We are looking for a crystal among 11 crystals of space group P-4m2 whose band gap is 1.215 eV, give or take 0.080 eV. Each candidate is calculated separately with PBEsol+D3 in GPAW 26.7.0.

Earlier calculations give the mean nearest-neighbour distance for each of the candidates, as listed below.

```
candidate  mean nearest-neighbour distance (Å)
ZnCdSe2                                   2.47
GeC3                                      1.71
In2BiAs                                   2.71
GaAl3N4                                   1.90
GaAlAs2                                   2.45
GaAlP2                                    2.36
MgCdS2                                    2.44
GaInP2                                    2.42
B2PN                                      1.72
Hg2TeS                                    2.61
AlSbAs2                                   2.53
```

We can use a trend from earlier results here. For crystals of space group P-4m2, those with a larger mean nearest-neighbour distance mostly have a smaller band gap. The search begins with B2PN. Its band gap is 0.258 eV. To bring the result up, we choose GeC3, whose mean nearest-neighbour distance of 1.71 Å is smaller. Its result is 1.166 eV. This crystal meets the target of 1.215 eV within the tolerance, so we stop after two runs.